For Si7Ge (Cm), we look for the biaxial strain in the (010) plane at which the volume per atom comes to 19.978 Å³, allowing a deviation of 0.050 Å³. Each run uses PBEsol in GPAW 26.7.0. Calculations are available only at the following settings: -1.6, -0.8, 0, +0.8 and +1.6 %.

The first run, at -0.8 %, gives 20.204 Å³. Physics tells us that stretching a crystal usually gives it more volume. With the current value too high, the search moves to -1.6 %, which gives 19.974 Å³. With this result inside the tolerance, the search ends after two runs. Between the runs, an interpolation puts exactly 19.978 Å³ at roughly -1.586 %.